### Crystals of two elements: search for a given longitudinal speed of sound

Among 11 crystals of two elements, we looked for a longitudinal speed of sound of 3.030 km/s to within 0.100 km/s, calculating one candidate at a time with PBEsol in the unnamed code. Each candidate's mean nearest-neighbour distance had been calculated earlier. These values are given below.

```json
[
  {"candidate": "TaRe2", "structure": "CdI2 type", "mean nearest-neighbour distance (Å)": 2.7018},
  {"candidate": "TiAs", "structure": "rock salt", "mean nearest-neighbour distance (Å)": 2.5605},
  {"candidate": "FeSn", "structure": "CsCl type", "mean nearest-neighbour distance (Å)": 2.6705},
  {"candidate": "V4W3", "structure": "I4/mmm", "mean nearest-neighbour distance (Å)": 2.6201},
  {"candidate": "Ta2O5", "structure": "Pmmn", "mean nearest-neighbour distance (Å)": 1.9138},
  {"candidate": "Si3Sn5", "structure": "P-43m", "mean nearest-neighbour distance (Å)": 2.6385},
  {"candidate": "ThAu", "structure": "Cmcm", "mean nearest-neighbour distance (Å)": 2.9755},
  {"candidate": "TiC", "structure": "zinc blende", "mean nearest-neighbour distance (Å)": 2.0287},
  {"candidate": "V8Pt", "structure": "I4/mmm", "mean nearest-neighbour distance (Å)": 2.5353},
  {"candidate": "Ge3N4", "structure": "P6_3/m", "mean nearest-neighbour distance (Å)": 1.8370},
  {"candidate": "LaN", "structure": "wurtzite", "mean nearest-neighbour distance (Å)": 2.4209}
]
```

Earlier results had shown that, for crystals of two elements, the mean nearest-neighbour distance and longitudinal speed of sound mostly move in opposite directions, a larger mean nearest-neighbour distance going with a lower longitudinal speed of sound. This informed the choice. The search began with TiC. Its longitudinal speed of sound was 7.531 km/s. Since the result was too high, we chose ThAu, with a larger mean nearest-neighbour distance (2.9755 Å). Its result was 3.098 km/s. This crystal met 3.030 km/s, which ended the search after two runs.